The aim here is to find the biaxial strain in the (001) plane at which the density of AlP (zinc blende) comes to 2.231 g/cm³, within 0.005 g/cm³. Each step is a PBE calculation run in GPAW. Calculations are available only at -1.5, 0, +1.5 and +3 %, so the answer has to be one of these settings.

We begin at 0 % and obtain 2.299 g/cm³. +1.5 % is the next choice: the value is too high, and stretching a crystal usually lowers its density. It yields 2.265 g/cm³. Fitting a straight line to the last two runs puts the target at about +3.0 %. We take +3 %, as close as we can get, and find 2.234 g/cm³. That is close enough to 2.231 g/cm³, and the search stops after three runs.